## The biaxial strain in its plane at which Hf2Pt2Se3S5 (single layer) reaches a target ionisation energy

At which biaxial strain in its plane does the ionisation energy of Hf2Pt2Se3S5 (single layer) reach 6.107 eV, within 0.010 eV? This is answered by calculations with HSE06@PBE in GPAW 26.7.0. Before these calculations, the crystal structures had been relaxed with PBEsol. Calculations are available only at the following settings: 0, +0.75, +1.5 and +3 %.

The first run, at +1.5 %, gives 6.261 eV.
The value is too high so far. To learn how it responds, the next run is at +0.75 %, giving 6.192 eV.
A linear estimate from the last two points puts the target near -0.17 %, so the run is made at 0 %, the closest setting available, and gives 6.102 eV.
The result lies close enough to the target of 6.107 eV, and the search stops after three runs.